Using VASP with PBE, I determine at which biaxial strain in the (0001) plane the mean nearest-neighbour distance of LaYAl2O6 (R32) is 2.016 Å, to within 0.002 Å. I can run the calculations only at the following settings: -2, -1, 0, +1 and +2 %.

My first calculation is at 0 %, with a result of 2.003 Å.

The last run left the value too low. Given that stretching a crystal usually moves its atoms apart, the next setting should be +1 %. With it I get 2.015 Å.

That meets the target of 2.016 Å within the tolerance, and the search ends after two runs.